# Crystals of space group P-3m1 that contain arsenic: identification of a crystal with a specified maximum zone-centre phonon frequency without LO shift

One candidate at a time, MACE-MPA-0 calculations in MACE are used to find which of 10 crystals of space group P-3m1 that contain arsenic reaches a maximum zone-centre phonon frequency without LO shift of 222.25 cm⁻¹, to within 4.00 cm⁻¹. From earlier calculations, the mean nearest-neighbour distance is available for every candidate. These values are tabulated below.

```
candidate,mean nearest-neighbour distance (Å)
VMoAs2,2.504
CaCd2As2,2.811
VWAs2,2.503
VCrAs2,2.510
GaIn2SbAs2,2.820
AlBAs2,2.436
Ta3Nb3As4C2,2.474
VMnAs2,2.501
AlInAs2,2.722
GaAlAs2,2.663
```

For crystals of space group P-3m1 that contain arsenic, a larger mean nearest-neighbour distance has mostly been found together with a lower maximum zone-centre phonon frequency without LO shift in earlier results. The next candidate was selected on this basis.

The first candidate is VWAs2. Its maximum zone-centre phonon frequency without LO shift comes out as 268.83 cm⁻¹. Too high. Next is VCrAs2, whose mean nearest-neighbour distance is larger (2.510 Å). Result: 237.35 cm⁻¹. To bring the value down, GaAlAs2 is calculated (mean nearest-neighbour distance 2.663 Å, larger): 221.49 cm⁻¹. This result meets the target of 222.25 cm⁻¹, so the crystal sought has been found, after three runs.